We look for the biaxial strain in the (001) plane that gives CsKH2F4 (I422) a minimum direct gap of 12.165 eV, within 0.008 eV, using GLLB-SC calculations in GPAW. The atomic positions and cell shapes were taken from PBEsol relaxations done beforehand. The available runs cover 0, +0.8, +1.6 and +2.4 % and nothing in between.

At 0 %, the first calculation yields 12.008 eV.

The search began at one boundary of the settings, where the value proved too low. Moving to the only side left, it tries +0.8 % and finds 12.065 eV.

A linear estimate from the last two results points to about +2.20 %. We run the nearest available setting, +2.4 %, and get 12.160 eV.

This lies close enough to the target to end the search.

All of the runs discussed above are gathered here in the order they were performed.

```
strain (%)	minimum direct gap (eV)
0	12.008
0.8	12.065
2.4	12.160
```